## Finding the biaxial strain in the (001) plane that gives W2Mo2TeSe7 (Pm) the wanted density

To find at which biaxial strain in the (001) plane the density of W2Mo2TeSe7 (Pm) comes to 9.00 g/cm³, within 0.03 g/cm³, we ran calculations with GFN1-xTB in tblite 0.8.0. Runs are possible at -2, -1, 0, +1 and +2 % and at no other setting.

The first run, at 0 %, gives 8.85 g/cm³.
With the result too low, the choice of the next setting follows from the fact that stretching a crystal usually lowers its density. Running -1 % gives 9.00 g/cm³.
That result is close enough to 9.00 g/cm³, and the search stops.